This search finds the strain along [0001] under uniaxial stress for which the minimum direct gap of Li8PbO6 (R-3) equals 4.936 eV within 0.005 eV. Calculations: PBE0@PBE, GPAW. All crystal structures had been relaxed with PBEsol before these calculations. We can only run the calculations at -1.6, -0.8, 0, +0.8 and +1.6 %.

A first calculation at -1.6 % returns 4.971 eV. The first run used an end setting and gave a value that was too high. Only settings on one side remain. The next is 0 %, which gives 4.924 eV. The results at -1.6 % and 0 % bracket the target. The run at -0.8 %, in between, gives 4.949 eV. We found no setting within the tolerance. The target of 4.936 eV lies between the values for -0.8 % and 0 %. Of these, 0 % is closer, at 4.924 eV. Interpolating between the two gives roughly -0.38 %.